### Band gap of CS2 (rutile) as a function of pressure

Task: find the pressure at which CS2 (rutile) has a band gap of 4.728 eV, give or take 0.100 eV. Each run uses G0W0@r2SCAN in VASP 6.6.1. Structural relaxation was done first, with HSE06+D3, not with the method used for the values here. Calculations can be run at 0, 2, 4 and 6 GPa, and at no other setting.

We start at 4 GPa. The result is 4.057 eV. That is too low. One run cannot show which way to go, so we try a second setting, at 0 GPa. It gives 6.098 eV. From the last two runs, a linear estimate gives roughly 2.7 GPa. The closest setting we can use is 2 GPa. There the value is 4.758 eV. This meets the target of 4.728 eV. We stop here.

The table below lists every run described above, in the order in which they were made.

```
pressure (GPa)  band gap (eV)
4                       4.057
0                       6.098
2                       4.758
```